For ZrSiC2 (P3m1), the question is which strain along [11-20] under uniaxial stress yields a band gap of 1.185 eV, within 0.009 eV. The answer is sought through rSCAN calculations performed with GPAW. The geometries were not optimised in these runs but taken from relaxations performed with r2SCAN. The runs were restricted to -1.2, 0, +1.2 and +2.4 %, and no other settings can be evaluated.

The run at 0 % returns 1.111 eV. This is too low. As a single run does not show which direction to take, a second run is made at +2.4 %. It gives 1.191 eV. This meets the target within the tolerance. The search concludes after two runs.